### Finding a target band gap among crystals that contain zinc

Question: which of these 12 crystals that contain zinc reaches a band gap of 3.317 eV, within 0.100 eV? We answer it with PBE in Quantum ESPRESSO, one candidate per run. The structures used here come from an earlier relaxation with LDA, which is another method.

The table below lists the known mean atomic mass of each candidate.

```json
[
  {"candidate": "ZnHgO2", "structure": "R3m", "mean atomic mass (u)": 74},
  {"candidate": "MgZnGe2O6", "structure": "R3", "mean atomic mass (u)": 33},
  {"candidate": "ZnHgS2", "structure": "R3m", "mean atomic mass (u)": 83},
  {"candidate": "MnZn2Ni", "structure": "P4/mmm", "mean atomic mass (u)": 61},
  {"candidate": "ZnS", "structure": "wurtzite", "mean atomic mass (u)": 49},
  {"candidate": "Mn6ZnAgN2", "structure": "P4/mmm", "mean atomic mass (u)": 53},
  {"candidate": "ZnS", "structure": "P6_3mc", "mean atomic mass (u)": 49},
  {"candidate": "ZnIn2GeO6", "structure": "P-6m2", "mean atomic mass (u)": 46},
  {"candidate": "ZnAl4Pt", "structure": "I422", "mean atomic mass (u)": 61},
  {"candidate": "ZnAl2O4", "structure": "spinel", "mean atomic mass (u)": 26},
  {"candidate": "ZnCdTeSe", "structure": "Pmm2", "mean atomic mass (u)": 96},
  {"candidate": "Zn4Si3GeN8", "structure": "P-4", "mean atomic mass (u)": 33}
]
```

Which candidate comes next? For crystals that contain zinc, earlier results help. A higher mean atomic mass there mostly means a smaller band gap.

First we calculate ZnS (wurtzite). Its band gap is 2.482 eV. The result is too low. Next comes a crystal with a lower mean atomic mass. We take MgZnGe2O6 (33 u) and get 3.287 eV. This value is close enough to 3.317 eV. We have found our crystal.